To find which of 15 crystals of space group C2/m reached a band gap of 3.302 eV, within 0.200 eV, candidates were calculated singly with HSEsol in VASP. The structures used here had first been relaxed with r2SCAN. The known mean atomic mass of the candidates is shown in the following table.

| candidate | mean atomic mass (u) |
|---|---|
| Na2TaO3 | 45.8 |
| Sc5Al3N8 | 26.1 |
| NaN3 | 16.3 |
| V3MoSe8 | 73.4 |
| Zr2SiGeO8 | 34.3 |
| Hf2SiGeO8 | 48.8 |
| Y5Al3N8 | 39.8 |
| GeSn4PbTe6 | 126.7 |
| MnH4Cl2O2 | 18.0 |
| HfTi3O8 | 37.5 |
| MgV2O6 | 24.7 |
| Ca6Si2SO | 34.5 |
| Cd2Pb3Se5 | 124.1 |
| Sn3Te2Se | 115.1 |
| Ti2SiGeO8 | 27.0 |

The choice of candidates drew on a pattern seen earlier in crystals of space group C2/m: where the mean atomic mass was higher, the band gap was mostly smaller.

The search began with MnH4Cl2O2, which gave 4.891 eV. Too high, and the search moved to a higher mean atomic mass, choosing Hf2SiGeO8 (48.8 u), which gave 3.248 eV. This crystal met the target, and the search ended there.